**Finding the biaxial strain in the (110) plane at which Pt3Sn (Cu3Au type) has the desired minimum optical phonon frequency**

At what biaxial strain in the (110) plane does the minimum optical phonon frequency of Pt3Sn (Cu3Au type) reach 88 cm⁻¹, within 1 cm⁻¹? This is determined by calculations with PET-OMAD-S in UPET 0.3.1. Only the settings -2.25, -1.5, -0.75 and 0 % are available for runs.

The first run, at −1.5 %, gives 82 cm⁻¹. The result falls short of the target. To find which way to go, a further run is made at 0 %, which gives 92 cm⁻¹.

The last two runs, joined by a straight line, point to about −0.60 %. At −0.75 %, the nearest setting available, the result is 88 cm⁻¹. This agrees with the target of 88 cm⁻¹ within the tolerance. The search stops.